## Finding a crystal with a chosen formation energy among crystals that contain scandium

The aim is to find which of 12 crystals that contain scandium has a formation energy of -0.90 eV/atom to within 0.10 eV/atom. Candidates are taken one at a time and calculated with vdW-DF-C09 in SIESTA.

For each candidate, the mean nearest-neighbour distance from earlier calculations is listed here.

```
candidate          mean nearest-neighbour distance (Å)
ScAg (CsCl type)                                2.9217
ScBiS2 (C2/c)                                   2.6024
Y2ScAlO6 (R-3)                                  1.9870
ScGe2SbTe5 (P3m1)                               2.9348
YSc2Ga2N5 (I4mm)                                2.1262
Sc3CuO (Pm-3m)                                  2.3200
ScGaCu2O4 (P2/m)                                1.8952
ScAlBi2O6 (R3)                                  2.0484
ScSbTe2Se (R3m)                                 2.8790
ScTaO4 (Pc)                                     2.0006
ScGe2SbS5 (P3m1)                                2.6303
Sc2Zn2S5 (P-3m1)                                2.4895
```

For crystals that contain scandium, earlier calculations show that the formation energy is mostly higher where the mean nearest-neighbour distance is larger. We made use of this trend when choosing candidates. Our first candidate, ScGaCu2O4, gives a formation energy of -1.97 eV/atom. Since the value is too low, the next choice is Sc3CuO, with a larger mean nearest-neighbour distance of 2.3200 Å. Its result is -1.42 eV/atom. A linear estimate from the last two results gives a mean nearest-neighbour distance of about 2.7216 Å. The closest remaining candidate is ScGe2SbS5, at 2.6303 Å. It gives -0.93 eV/atom. This is the crystal we were looking for, so the search ends here.